Target: formation energy of -0.691 eV/atom, tolerance 0.090 eV/atom, among 13 crystals of space group P6/mmm. Formation energy is computed per candidate, using PBE in Quantum ESPRESSO 7.5.

Mean nearest-neighbour distance of the candidates, from earlier calculations:

```
candidate  mean nearest-neighbour distance (Å)
YCd2                                      3.02
Li2Pt                                     2.51
YZr3B8                                    2.07
FeGe                                      2.48
CsW3O9                                    2.04
MoGe                                      2.68
ZrRh3B2                                   2.33
AuBi2                                     3.16
La2O3                                     2.47
LuSi2                                     2.58
CaLi5                                     3.01
Cs2Zn3SN2                                 2.49
LaGa2                                     2.78
```

Earlier results for crystals of space group P6/mmm show that a larger mean nearest-neighbour distance mostly comes with a higher formation energy. This guides the choice of candidate.

Starting point FeGe, result -0.108 eV/atom.

This is too high, so a crystal with a smaller mean nearest-neighbour distance comes next: ZrRh3B2, whose mean nearest-neighbour distance is 2.33 Å. It gives -0.633 eV/atom.

The result is close enough to -0.691 eV/atom, so this crystal is the one. Search finished.